This memo describes a search among 13 crystals of space group R3m that contain arsenic for a crystal whose volume per atom is 27.1 Å³, within 0.3 Å³. Each candidate is calculated in turn with PET-MAD-S 1.6 in UPET. The known mean atomic mass of all candidates is listed below.

\begin{tabular}{lr}
\hline
candidate & mean atomic mass (u) \\
\hline
Al8Bi4AsP3 & 76 \\
TiCdAsP & 67 \\
Ga5SbAsP3 & 64 \\
In4Sb2AsP & 101 \\
In7Sb2As4P & 98 \\
Al3GaSbAs3 & 62 \\
Al2Ga2As3P & 56 \\
Al3Ga2Sb2As3 & 69 \\
GaIn3As4 & 89 \\
GaInAs2 & 84 \\
Mg2AsBr & 51 \\
K4HgAsP & 66 \\
Al4GaSbAs4 & 60 \\
\hline
\end{tabular}

Earlier results for crystals of space group R3m that contain arsenic show that those with a higher mean atomic mass mostly have a larger volume per atom. This guides the choice of candidates.

We start with In7Sb2As4P, which gives 29.8 Å³.

The result is above the target. We therefore move to a crystal with a lower mean atomic mass, namely GaIn3As4 (89 u), which gives 27.0 Å³.

With 27.0 Å³, GaIn3As4 meets the target of 27.1 Å³. This took two runs.